Sought is a crystal among 13 crystals of space group Fm-3m whose bulk modulus is 166.75 GPa (within 6.00 GPa). Candidates are calculated one after the other with MACE-MPA-0, using MACE.

From earlier calculations, the following values of mean nearest-neighbour distance are available for the candidates:

```json
[
  {"candidate": "Sr2MgWO6", "mean nearest-neighbour distance (Å)": 2.14},
  {"candidate": "MnCd2SiO6", "mean nearest-neighbour distance (Å)": 1.97},
  {"candidate": "Mg7Nb", "mean nearest-neighbour distance (Å)": 3.11},
  {"candidate": "Ba2AlOsO6", "mean nearest-neighbour distance (Å)": 2.15},
  {"candidate": "Ba2NbRuO6", "mean nearest-neighbour distance (Å)": 2.21},
  {"candidate": "Li3In", "mean nearest-neighbour distance (Å)": 2.90},
  {"candidate": "Cs2HfI6", "mean nearest-neighbour distance (Å)": 3.17},
  {"candidate": "Co6NiRuSi16", "mean nearest-neighbour distance (Å)": 2.33},
  {"candidate": "Ba2ScNbO6", "mean nearest-neighbour distance (Å)": 2.22},
  {"candidate": "Ti6AlSnC2", "mean nearest-neighbour distance (Å)": 2.27},
  {"candidate": "Li6CdCl8", "mean nearest-neighbour distance (Å)": 2.62},
  {"candidate": "La2ScTiO6", "mean nearest-neighbour distance (Å)": 2.14},
  {"candidate": "HfNbPb2O6", "mean nearest-neighbour distance (Å)": 2.23}
]
```

Among crystals of space group Fm-3m, a larger mean nearest-neighbour distance has mostly been found together with a lower bulk modulus in earlier results. The choice of the next candidate was guided by this.

1. Li6CdCl8 is calculated first, and its bulk modulus comes out as 31.93 GPa.
2. With the result below the target, MnCd2SiO6 is calculated next, as its mean nearest-neighbour distance of 1.97 Å is smaller. This yields 169.49 GPa.

169.49 GPa is calculated for MnCd2SiO6, so the target is met.